We sought the biaxial strain in the (001) plane at which the volume per atom of CoNi3Si4 (Pmc2_1) reaches 11.41 Å³ within 0.03 Å³, using r2SCAN calculations in VASP 6.6.1. Calculations are available only at the following settings: -4.5, -3, -1.5 and 0 %.

The first run, at 0 %, gives 11.79 Å³.

It is known that stretching a crystal usually gives it more volume. As the value so far was too high, the search moved to −3 %, where the result was 11.41 Å³. This lies within the tolerance of the target value, and the search therefore stops here.